Finding the pressure at which KNbCu2Se4 (Ama2) reaches a target volume per atom

At which pressure does the volume per atom of KNbCu2Se4 (Ama2) reach 26.946 Å³, within 0.200 Å³? This question is answered by calculations with PET-OMat-S in UPET 0.3.1. Runs are available at 0, 1, 2 and 4 GPa and at no other settings.

A first calculation is made at 4 GPa. The result is 23.396 Å³. Because the current value is too low and pressure lowers the volume per atom, the setting is moved accordingly. The run at 1 GPa gives 25.557 Å³.

A straight line through the last two runs reaches the target at about -0.9 GPa. The nearest available setting is 0 GPa, which gives 26.814 Å³. With this value the target of 26.946 Å³ is met within the tolerance, and the search is finished.